The question is at which biaxial strain in the (001) plane the in-plane stress of LiGeBO4 (I-4) reaches −2.99 GPa, within 0.30 GPa. I answered it with PBEsol calculations in the unnamed plane-wave code. The available settings for runs are -2.4, -1.2, +1.2 and +2.4 %, and no others.

Starting at +2.4 % gives 3.09 GPa. The value so far is too high. Since more stretching needs more tensile stress, the next run was +1.2 %, which gave 1.56 GPa. Drawing a straight line through the last two results puts the target near −2.4 %. I ran the nearest setting, −2.4 %, and got −3.15 GPa. This lies within the tolerance of the target, which ends the search.